Runs with PBEsol+D3(BJ) in SIESTA 5.4.2 determine at which pressure the band gap of NaBr (rock salt) equals 4.996 eV, within 0.030 eV. Our setup supports runs at 0, 1.5, 3 and 6 GPa only.

At 1.5 GPa, the first calculation yields 4.577 eV. The first result falls short of the target, but one point does not fix the direction. A run at 0 GPa gives 4.395 eV. A straight line through the last two runs reaches the target at about 5.0 GPa. The nearest available setting is 6 GPa, which gives 5.007 eV. With the result inside the tolerance around the target of 4.996 eV, the search finishes after three runs.

The table below lists all runs described above in the order in which they were made.

\begin{tabular}{lr}
\hline
pressure (GPa) & band gap (eV) \\
\hline
1.5 & 4.577 \\
0 & 4.395 \\
6 & 5.007 \\
\hline
\end{tabular}